**The maximum atomic spin moment of films that contain silver and the search for a match**

Which of 9 films that contain silver has a maximum atomic spin moment of 1.812 μB, within 0.040 μB? We calculate the maximum atomic spin moment for one candidate at a time, with PBEsol in the unnamed code. Past calculations have worked out the mean nearest-neighbour distance for each of these crystals. The table below collects them.

```
candidate          crystal structure                     film  mean nearest-neighbour distance (Å)
CoCu3Ag(100)                       –   7 Å, Ag at the surface                                2.463
Co2CuAg(010)                      Cm                    7.7 Å                                2.383
CoCuAg(11-20)                   P3m1                    4.0 Å                                2.434
CoAg(11-20)                  WC type                    8.0 Å                                2.437
CoNiAg4Sn2(100)                    –   9 Å, Co at the surface                                2.699
ZrTiAg(001)                        –  12 Å, Ti at the surface                                2.852
Cr2Ag3AuO4(10-10)                  –  10 Å, Au at the surface                                2.038
NaCr2Ag3O4(10-10)                  –  10 Å, Na at the surface                                2.033
Cr2CuAg3O4(10-10)                  –  10 Å, Cu at the surface                                2.013
```

A rule of thumb guides the next pick. In earlier results for films that contain silver, those with a larger mean nearest-neighbour distance mostly have a smaller maximum atomic spin moment. For CoCu3Ag(100), the first candidate, the maximum atomic spin moment is 1.559 μB. The result is below the target. We turn to a crystal with a smaller mean nearest-neighbour distance: Co2CuAg(010), at 2.383 Å. Its result is 1.802 μB. The result is within the tolerance of the target value. This crystal is the answer.